## Matching a target substitution energy within a set of mercury-doped crystals

Out of 16 mercury-doped crystals, which one has a substitution energy of 1.45 eV, to within 0.20 eV? I calculated the candidates one by one with PET-OMat-S+D3(BJ) in UPET.

Earlier calculations give the distance to the site's neighbours for every candidate, listed below.

\begin{tabular}{lrrr}
\hline
candidate & crystal structure & defect & mean distance to neighbours (Å) \\
\hline
MgCd2S3 & P6\_3mc & Hg-doped, cell of 36 atoms & 2.557 \\
Ga4TeSe2S & P3m1 & Hg-doped, cell of 32 atoms & 2.640 \\
Al2SeS & P-6m2 & Hg-doped, cell of 32 atoms & 2.605 \\
Ga2In2Se3S & P3m1 & Hg-doped, cell of 32 atoms & 2.646 \\
Sc3AlN4 & R-3m & Hg-doped, cell of 32 atoms & 2.303 \\
GaIn3Se3S & P3m1 & Hg-doped, −1.6\% biaxial strain in the (0001) plane, cell of 32 atoms & 2.699 \\
LiTaO3 & R3c & Hg-doped, cell of 40 atoms & 2.445 \\
NaLaO2 & R-3m & Hg-doped, cell of 28 atoms & 2.775 \\
AlGaCu2S4 & I-4 & Hg-doped, cell of 32 atoms & 2.500 \\
AlGaIn2SbAs3 & Pm & Hg-doped, cell of 32 atoms & 2.659 \\
Al3GaO6 & R3 & Hg-doped, cell of 40 atoms & 2.318 \\
InAgO2 & R-3m & Hg-doped, cell of 28 atoms & 2.351 \\
Ga2SeS & P-6m2 & Hg-doped, cell of 32 atoms & 2.626 \\
YScInN3 & P3m1 & Hg-doped, cell of 24 atoms & 2.449 \\
GaInSe2 & P-6m2 & Hg-doped, cell of 32 atoms & 2.702 \\
ScAlIn2N4 & P-42m & Hg-doped, cell of 32 atoms & 2.336 \\
\hline
\end{tabular}

Earlier results for mercury-doped crystals suggest that a larger distance to the site's neighbours usually goes with a lower substitution energy, and we use that to guide the choice. Starting with Hg-doped AlGaCu2S4, the calculated substitution energy is 2.65 eV. This is too high. Going to a larger distance to the site's neighbours leads to Hg-doped Al2SeS, at 2.605 Å, which gives 1.40 eV. With this result the crystal counts as a match for 1.45 eV, and no further candidates need to be checked.